Calculations with r2SCAN, performed with GPAW 26.7.0, are used to establish at which strain along [1-100] under uniaxial stress the maximum zone-centre phonon frequency without LO shift of B (R-3m) comes to 1191.9 cm⁻¹ within 0.7 cm⁻¹. The settings open to calculation are restricted to -0.75, 0, +0.75 and +1.5 %.

At 0 %, the first run yields 1190.3 cm⁻¹.

The result lies below the target, and one run does not indicate the direction of change. A second run is therefore made at +1.5 %, giving 1183.0 cm⁻¹.

The direction of the last step must be reversed, and the run at −0.75 %, on the other side, gives 1193.9 cm⁻¹.

The target of 1191.9 cm⁻¹ lies between the results for the neighbouring settings −0.75 % and 0 %, but neither result falls within the tolerance. The closest is obtained at 0 %, with 1190.3 cm⁻¹. A linear interpolation between the two results reaches the target at about −0.33 %.